The aim is a mean nearest-neighbour distance of 2.790 Å for NaBr (rock salt), within 0.009 Å, and the setting to vary is the pressure. Each run is a PBEsol calculation in VASP. My calculations are limited to the following settings: 0, 2, 4 and 6 GPa.

My first calculation is at 0 GPa. It gives 2.958 Å. The value so far is too high. Since pressure usually brings the atoms closer together, I move to 4 GPa, which gives 2.830 Å. The linear estimate from the last two runs is about 5.2 GPa. The nearest setting I can use is 6 GPa, and there I obtain 2.788 Å. This is near enough to 2.790 Å, and the search is finished.

For reference, here are all of these runs in the order I carried them out.

| pressure (GPa) | mean nearest-neighbour distance (Å) |
|---|---|
| 0 | 2.958 |
| 4 | 2.830 |
| 6 | 2.788 |